**Searching crystals of space group P3m1 that contain tungsten for a chosen formation energy**

The question: which of 10 crystals of space group P3m1 that contain tungsten has a formation energy of −0.1485 eV/atom, within 0.0300 eV/atom? The formation energy is calculated with PBEsol in VASP, for one candidate at a time. Each candidate's volume per atom is already known from earlier work. Here they are.

\begin{tabular}{lr}
\hline
candidate & volume per atom (Å³) \\
\hline
AlWN2 & 11.0 \\
Ti2TaWN4 & 10.0 \\
NbWMo & 16.1 \\
CoNi2W2Si4 & 13.8 \\
CrW3MoN5 & 9.7 \\
TiNbCo8W2 & 11.8 \\
HfNbWC3 & 11.1 \\
W5MoN6 & 11.6 \\
ReWTeSe9 & 24.7 \\
VCr2WN4 & 8.6 \\
\hline
\end{tabular}

Earlier work on crystals of space group P3m1 that contain tungsten helps here. In those crystals, the formation energy mostly rises as the volume per atom rises. So we pick candidates accordingly. First up is CrW3MoN5, with a result of −0.4250 eV/atom. The result is below the target. We move to W5MoN6, with a larger volume per atom of 11.6 Å³. Its result is −0.2465 eV/atom. The last two results, joined by a straight line, point to a volume per atom of roughly 12.6 Å³. Next: TiNbCo8W2 (11.8 Å³), result −0.1383 eV/atom. The search ends here. This crystal is the one.